The task: find the biaxial strain in the (001) plane at which TaSiAs (P4/nmm) has a volume per atom of 15.766 Å³, give or take 0.020 Å³. Each trial is a PBEsol calculation run in GPAW. Keep in mind that results can be obtained for -0.5, 0, +0.5 and +1 % only, so those are the settings we can check.

At 0 %, the first calculation gives 15.875 Å³.

The value so far is too high. Since stretching a crystal usually gives it more volume, the next setting should be −0.5 %. It gives 15.758 Å³.

We are within the tolerance now, and the search stops.